Using LDA calculations in VASP, one crystal at a time, we look among 14 crystals of two elements for a density of 9.54 g/cm³, within 0.40 g/cm³. The table below gives the mean atomic mass of each candidate, which is known in advance.

| candidate | structure | mean atomic mass (u) |
|---|---|---|
| BaSi6 | Cmcm | 43.7 |
| Ta2O5 | Cm | 63.1 |
| WO3 | ReO3 type | 58.0 |
| Y2O3 | R-3c | 45.2 |
| GdZn | CsCl type | 111.3 |
| IrSe2 | rutile | 116.7 |
| PtGe2 | Pnnm | 113.4 |
| ZnPd | CsCl type | 85.9 |
| PtSi | Pnma | 111.6 |
| TiPt | Pmma | 121.5 |
| Be5Co | F-43m | 17.3 |
| AlCu | CsCl type | 45.3 |
| SnS2 | I-42d | 60.9 |
| InBi | P4/nmm | 161.9 |

Earlier results for crystals of two elements show that those with a higher mean atomic mass mostly have a higher density, and we use this to guide the choice among the candidates.

1. For BaSi6, our first candidate, the result is 3.75 g/cm³.
2. The value lies below the target, so the next candidate should have a higher mean atomic mass. We take IrSe2, with 116.7 u, and obtain 9.60 g/cm³.

This is the crystal we were looking for, and it took two runs to find it.